Solution sheet: pressure and the lattice parameter a of CaO (rock salt)

The target is a lattice parameter a of 4.73 Å for CaO (rock salt), within 0.01 Å. The setting to vary is the pressure. Each run uses rigid-ion Morse in LAMMPS. The available settings are 0, 4, 8, 12 and 16 GPa, and no others.

At 0 GPa, the first run gives 4.77 Å. The current value is too high. Physics tells us that pressure usually shortens the lattice parameters. This points to 8 GPa, which gives 4.68 Å. Draw a straight line through the last two results. It meets the target near 3.6 GPa. So the next run is at 4 GPa, which gives 4.73 Å. That is close enough. The search took three runs.